Here the search runs over 12 crystals of space group P-4m2. The aim is a volume per atom of 16.359 Å³, within 0.700 Å³, and each candidate is calculated separately with PET-MAD-S 1.6 in UPET. The following table lists the known mean atomic mass of every candidate.

```
candidate      mean atomic mass (u)
Ti8N5                            35
Co2IN                            65
MgZnS2                           38
Li4Ti2SiGeO10                    21
KCuPbN2                          68
YGaAs2                           77
La2InAgSb4                      123
Cu2IBr                           83
Zr3In2Pb3N2                     115
LaTaO4                           64
NbInO4                           45
ZrTeO                            78
```

In earlier results for crystals of space group P-4m2, the crystals whose mean atomic mass is higher mostly have a volume per atom that is larger. This trend guides the choice.

The search starts with Cu2IBr. Its volume per atom is 24.887 Å³.

The result lies above the target. We therefore turn to a crystal with a lower mean atomic mass, namely NbInO4 (45 u), and obtain 11.270 Å³.

The two latest results, taken on a straight line, point to a mean atomic mass of roughly 59 u. We choose LaTaO4, whose mean atomic mass of 64 u is the nearest remaining, and obtain 12.436 Å³.

This is too low, so the next candidate should have a higher mean atomic mass: ZrTeO, with a mean atomic mass of 78 u. It gives 24.502 Å³.

Joining the last two results by a straight line, we expect the target at a mean atomic mass of about 69 u. Among those left, KCuPbN2 (68 u) is nearest and gives 19.327 Å³.

A linear estimate from the last two results places the target near a mean atomic mass of 62 u. The closest candidate left is Co2IN, with 65 u. It yields 15.873 Å³.

With this, the crystal that matches the target of 16.359 Å³ has been found.